# Determination of the strain along [010] under uniaxial stress at which Si2CO6 (C2) attains a target transverse strain

Calculations with SevenNet-l3i5 in SevenNet 0.13.0 were used to establish the strain along [010] under uniaxial stress at which Si2CO6 (C2) attained a transverse strain of −0.5 %, with a tolerance of 0.1 %. The grid of settings comprised -2, -1, +1 and +2 % only.

A first calculation was made at −2 % and gave 0.5 %.

The result was too high. It is known that a crystal that is stretched in one direction usually shrinks across it. The search therefore moved to +1 %, and this run gave −0.2 %.

A straight line through the last two runs reached the target at about +2.3 %. The nearest available setting was +2 %, which gave −0.5 %.

With −0.5 % at +2 %, the target was reached after three runs.